# Solving for the share of In replaced by Al at which InAgO2 (P6_3/mmc) reaches a target mean nearest-neighbour distance

The share of In replaced by Al is varied for InAgO2 (P6_3/mmc). The aim is a mean nearest-neighbour distance of 1.9636 Å, with a tolerance of 0.0060 Å. VASP computes each run with PBEsol. Only the following settings can be computed: 0, 16.7, 50, 83.3 and 100 %.

First run: at 16.7 %, the value is 2.0556 Å. Too high. A single run cannot show the direction. The next run is at 83.3 %. It yields 1.9757 Å. From the last two runs, a straight line gives about 93 %. We take 100 %, the nearest setting. It returns 1.9616 Å. This is close enough. The search is complete after three runs.